The task is to find which of 14 crystals of two elements has a mean nearest-neighbour distance of 2.621 Å, within 0.030 Å. The mean nearest-neighbour distance is calculated for one candidate at a time, with AM05 in VASP.

The mean atomic mass is already known for every candidate and is listed below:

| candidate | mean atomic mass (u) |
|---|---|
| CaCl2 (fluorite) | 36.99 |
| CO2 (P6_222) | 14.67 |
| Ba3N (P6_3/mcm) | 106.50 |
| SnS (Pnma) | 75.38 |
| InN (rock salt) | 64.41 |
| TiCo3 (Cu3Au type) | 56.17 |
| NiCu2 (Cmcm) | 61.93 |
| V3Ag (Cu3Au type) | 65.17 |
| HfB2 (P6/mmm) | 66.70 |
| SiPb (I-4m2) | 117.64 |
| TiAg3 (P6_3/mmc) | 92.87 |
| MnN (rock salt) | 34.47 |
| FeRu (R-3m) | 78.46 |
| ZrNi3 (Cu3Au type) | 66.83 |

Earlier results for crystals of two elements show that those with a higher mean atomic mass mostly have a larger mean nearest-neighbour distance, and we use this to guide the choice of the next candidate.

Beginning with MnN, we find a mean nearest-neighbour distance of 2.022 Å.

As this falls short, the next choice is SnS, whose mean atomic mass of 75.38 u is higher, and its result is 2.628 Å.

This crystal satisfies the target of 2.621 Å, which ends the search.